Which of 15 crystals of space group R3m has a minimum direct gap of 1.60 eV, to within 0.10 eV? We calculate the minimum direct gap with r2SCAN+rVV10 in VASP, one candidate at a time. We take the structures as relaxed with PBEsol, a separate method from the one behind the tabulated values. For each candidate the mean atomic mass is known in advance, as shown in the following table.

| candidate | mean atomic mass (u) |
|---|---|
| GaCuTeS | 73.2 |
| ScZnAlO4 | 28.8 |
| Al3In2N5 | 38.1 |
| Zn2TeS | 72.6 |
| Al3Ga2AsP4 | 41.9 |
| GaB3SbAs3 | 56.1 |
| Al4Sb3P | 63.0 |
| Cd4HgTe5 | 128.8 |
| TiSiC2 | 25.0 |
| Sc3PO7 | 25.3 |
| Na3LiICl3 | 38.6 |
| Y2Sc2InN5 | 45.3 |
| Na2TeBr3Cl3 | 57.7 |
| Sc2AlGa2N5 | 32.6 |
| Zn3GaInO6 | 43.3 |

For crystals of space group R3m, previous results suggest that the minimum direct gap is mostly smaller where the mean atomic mass is higher. The choice is guided by this.

Our first choice is Al3Ga2AsP4. Its minimum direct gap is 1.90 eV.

To bring the value down, we pick Y2Sc2InN5, whose mean atomic mass of 45.3 u is higher. This yields 1.59 eV.

This result is within the tolerance of the target value, so the search stops, having needed two runs.